There are 10 crystals that contain nitrogen to choose from, and the one wanted has a mean nearest-neighbour distance of 2.20 Å, to within 0.01 Å. Its mean nearest-neighbour distance is found by calculations with PET-MAD-S 1.6 in UPET, done for one candidate after another. Before the search starts, the mean atomic mass of each candidate is known. The values are given below.

| candidate | structure | mean atomic mass (u) |
|---|---|---|
| ZrNbSi2N4 | Cmmm | 37.0 |
| Mg2MoBrN2 | P-6m2 | 42.1 |
| Sc2GaIn3N6 | Cm | 49.0 |
| Nb3V2CN4 | Amm2 | 44.9 |
| Ga6SbAs3N2 | Cm | 66.1 |
| Al5InN6 | Cm | 27.8 |
| Zr2HfN3 | P2_1/m | 67.2 |
| SiC2N4 | I-42d | 15.4 |
| AlGa3As4N8 | P-4 | 40.5 |
| YAl2GaN4 | C2/m | 33.6 |

For crystals that contain nitrogen, previous calculations suggest that a higher mean atomic mass usually goes together with a larger mean nearest-neighbour distance. The search made use of this trend.

The first calculation is for Mg2MoBrN2 and gives 2.17 Å. The result lies below the target, so Nb3V2CN4 is tried next, as its mean atomic mass is higher (44.9 u). It gives 2.16 Å. Here the rule of thumb fails, because the result for Nb3V2CN4 moved away from the target. The mean atomic mass alone does not decide the outcome, so the search continues. Since the result is below the target, a crystal with a higher mean atomic mass is chosen next. This is Ga6SbAs3N2, whose mean atomic mass is 66.1 u, and it gives 2.26 Å. The last two results give a straight line. The target lies at a mean atomic mass of about 53.4 u. Of the candidates left, Sc2GaIn3N6 is closest (49.0 u). It gives 2.20 Å. Since this lies within the tolerance, this crystal is the one being searched for.